Among 15 films that contain titanium, we are looking for a density of states near the Fermi level of 0.51 states/eV per atom, within 0.03 states/eV per atom, calculating one candidate after another with PBE in VASP 6.6.1. For each candidate, the mean nearest-neighbour distance is known from calculations done before. The values are:

<table>
<tr><th>candidate</th><th>crystal structure</th><th>film</th><th>mean nearest-neighbour distance (Å)</th></tr>
<tr><td>Ti4Ta5Ni6(110)</td><td>–</td><td>11 Å, Ti at the surface</td><td>2.576</td></tr>
<tr><td>Zr2TiN3(001)</td><td>I4/mmm</td><td>6.8 Å</td><td>2.178</td></tr>
<tr><td>TiWC2(10-10)</td><td>R-3m</td><td>4.4 Å</td><td>1.999</td></tr>
<tr><td>HfTi3N4(010)</td><td>C2/m</td><td>4.6 Å</td><td>2.058</td></tr>
<tr><td>ZrTi2N3(010)</td><td>Immm</td><td>4.4 Å</td><td>2.108</td></tr>
<tr><td>TiCuGe(100)</td><td>Cmcm</td><td>3.8 Å</td><td>2.556</td></tr>
<tr><td>Ti3Co2Mo(110)</td><td>Fmm2</td><td>6.4 Å</td><td>2.422</td></tr>
<tr><td>HfTiN(010)</td><td>Cmmm</td><td>3.8 Å</td><td>2.103</td></tr>
<tr><td>Ti2CN(11-20)</td><td>R-3m</td><td>7.6 Å</td><td>2.061</td></tr>
<tr><td>TiWO4(100)</td><td>Cmmm</td><td>6.7 Å</td><td>1.894</td></tr>
<tr><td>TiAl4(001)</td><td>Immm</td><td>14.0 Å</td><td>2.788</td></tr>
<tr><td>ZrTiSi2(010)</td><td>–</td><td>8 Å, Zr at the surface</td><td>2.647</td></tr>
<tr><td>TiCo(110)</td><td>–</td><td>8 Å, Ti at the surface</td><td>2.481</td></tr>
<tr><td>ZrTi4N5(001)</td><td>Immm</td><td>22.9 Å</td><td>2.100</td></tr>
<tr><td>HfTi2NbSi4(010)</td><td>–</td><td>10 Å, Nb at the surface</td><td>2.504</td></tr>
</table>

Earlier results for films that contain titanium show that those with a larger mean nearest-neighbour distance mostly have a higher density of states near the Fermi level. We use this to guide the choice. We began with Ti2CN(11-20), whose density of states near the Fermi level comes out at 0.35 states/eV per atom. To bring the value up to the target, we chose a crystal with a larger mean nearest-neighbour distance, namely Zr2TiN3(001) at 2.178 Å. The result is 0.43 states/eV per atom. The result is below the target, so the next pick has a larger mean nearest-neighbour distance. That is Ti3Co2Mo(110), with 2.422 Å, and it gives 1.26 states/eV per atom. Here is where things stand: no remaining candidate has a mean nearest-neighbour distance between 2.178 Å and 2.422 Å, which is the window the results and the search rule point to. The nearest value we found was 0.43 states/eV per atom, for Zr2TiN3(001). That closes the search.